**Finding a crystal with a given transverse speed of sound among crystals of space group P4/nmm that contain molybdenum**

Which of 9 crystals of space group P4/nmm that contain molybdenum has a transverse speed of sound of 2.639 km/s, within 0.060 km/s? We calculate the transverse speed of sound with PET-OMAD-S in UPET 0.3.1, one candidate at a time. From earlier calculations we already know the volume per atom of every candidate. Here they are:

| candidate | volume per atom (Å³) |
|---|---|
| MoO3 | 14.1 |
| TiMo2N | 12.5 |
| MoSiAs | 15.1 |
| TaMoN | 12.1 |
| TaMo | 16.4 |
| AgMo | 16.2 |
| WMoO6 | 13.9 |
| WMo | 15.5 |
| NbMo | 16.4 |

Among crystals of space group P4/nmm that contain molybdenum, earlier results show the transverse speed of sound mostly falling as the volume per atom rises: a larger volume per atom usually means a lower transverse speed of sound. This guides the search.

Our first run is for MoO3, which gives 3.972 km/s.

That is too high, so the next candidate should have a larger volume per atom: TaMo, with 16.4 Å³. It gives 2.219 km/s.

Fitting a straight line through the last two results, the target lies near a volume per atom of 15.8 Å³. So we try WMo, with a volume per atom of 15.5 Å³, and obtain 2.675 km/s.

That meets the target of 2.639 km/s within the tolerance, so this is the crystal we wanted.